The task in this entry is to find the pressure at which the mean nearest-neighbour distance of Ti2TaNbN4 (P2/m) comes to 2.1084 Å, with a tolerance of 0.0010 Å. I use vdW-DF-cx in SIESTA. I can only run calculations at the following settings: 0, 4, 8 and 12 GPa.

A first calculation at 0 GPa yields 2.1343 Å. The value so far is too high. Since pressure usually brings the atoms closer together, I move to 8 GPa, which gives 2.1164 Å. A linear estimate from the last two runs puts the target near 11.6 GPa. I run at 12 GPa, the closest available setting, and get 2.1081 Å. With this value inside the tolerance, the search is complete after three runs.